Substitution energy across sulfur-doped crystals: locating a wanted value

This search goes through 12 sulfur-doped crystals to find one whose substitution energy is 2.22 eV, within 0.20 eV. Candidates are run one at a time with r2SCAN in the unnamed plane-wave code. Earlier calculations give the change in volume per atom of each candidate, listed in the table below.

| candidate | crystal structure | defect | change in volume (%) |
|---|---|---|---|
| Zr2CN | Pmmm | S-doped, +3% biaxial strain in the (100) plane, cell of 32 atoms | 1.4 |
| Nb2AsP | Imm2 | S-doped, cell of 36 atoms | -0.6 |
| NbMo3C2N2 | P3m1 | S-doped, +1.2% biaxial strain in the (0001) plane, cell of 32 atoms | 1.3 |
| SrCa4O5 | C2/m | S-doped, cell of 30 atoms | 4.4 |
| Ti2AlC | P6_3/mmc | S-doped, cell of 32 atoms | 2.0 |
| ThSeO | P4/nmm | S-doped, cell of 24 atoms | -0.8 |
| Sr5TeSe4 | I4/m | S-doped, cell of 40 atoms | -0.5 |
| AlP | NiAs type | S-doped, cell of 48 atoms | 0.1 |
| Sc2GaIn2N5 | Cm | S-doped, cell of 30 atoms | 5.7 |
| AlCuSe2 | I-42d | S-doped, cell of 32 atoms | -1.0 |
| SiC | R3m | S-doped, cell of 70 atoms | 1.5 |
| Al2In2PN3 | Cm | S-doped, cell of 32 atoms | 4.2 |

Earlier results for sulfur-doped crystals show that those with a larger change in volume per atom mostly have a higher substitution energy. This guides which candidate to try next. The search begins with S-doped AlCuSe2, whose substitution energy is -0.42 eV. The result is below the target. We move to a crystal with a larger change in volume per atom, S-doped Ti2AlC at 2.0 %, and obtain 0.13 eV. That is too low, so the next candidate has a larger change in volume per atom: S-doped SrCa4O5, with 4.4 %. It gives 3.01 eV. A linear estimate based on the last two results points to a change in volume per atom of about 3.7 %. The nearest candidate still available is S-doped Al2In2PN3, with 4.2 %. It gives 0.28 eV. At this point the search has run out of useful candidates. Based on what we have computed and on the rule we followed, the wanted crystal should have its change in volume per atom somewhere between 4.2 % and 4.4 %. None of the remaining candidates does. The closest we came was S-doped SrCa4O5, with 3.01 eV.